### Searching crystals that contain nitrogen for a given refractive index at 589 nm with excitons

Which crystal, of 12 crystals that contain nitrogen, reaches a refractive index at 589 nm with excitons of 2.40, within 0.03? Candidates are calculated singly with G0W0+BSE in VASP 6.6.1. All geometries come from an earlier relaxation with r2SCAN. Known mean atomic mass of the candidates:

```
candidate  structure  mean atomic mass (u)
GaAl3N4       P6_3mc                  25.8
ZnCN2           R-3m                  26.4
ZnGa2GeN4      I-42m                  41.7
MgCN2           R-3m                  16.1
ZnGa2SiN4      I-42m                  36.1
Zr2CN4         P-3m1                  35.8
SbNO              Cc                  50.6
GaAl3N4         P3m1                  25.8
GaAlN2        Pmc2_1                  31.2
AlB2N3          Imm2                  15.1
BaCN2           R-3m                  44.3
HfZnGa2N4      I-42m                  54.9
```

Earlier results for crystals that contain nitrogen suggest that a higher mean atomic mass usually comes with a higher refractive index at 589 nm with excitons. The search uses this.

First: AlB2N3. Result: 2.14. That is too low, so the next candidate has a higher mean atomic mass: ZnCN2, at 26.4 u. It gives 2.15. Too low. Next comes ZnGa2GeN4, with a higher mean atomic mass of 41.7 u. Result: 2.38. A match. Search finished after three runs.